Using VASP 6.6.1 with PBEsol, we determine the biaxial strain in the (0001) plane at which the density of Al2Ga2Sb3P (P3m1) comes to 4.567 g/cm³, allowing a tolerance of 0.020 g/cm³. Runs are limited to -3, -1.5, 0, +1.5 and +3 %, and no intermediate settings are available.

At 0 %, the starting point, the result is 4.607 g/cm³. So far the value is too high. It is known that stretching a crystal usually lowers its density. The search therefore moves to +1.5 %, which gives 4.503 g/cm³. No setting meets the tolerance. The target of 4.567 g/cm³ lies between the results for the neighbouring settings 0 % and +1.5 %, but neither is close enough. The closer of the two is 0 %, with 4.607 g/cm³, and a straight line between the two results reaches the target at about +0.6 %.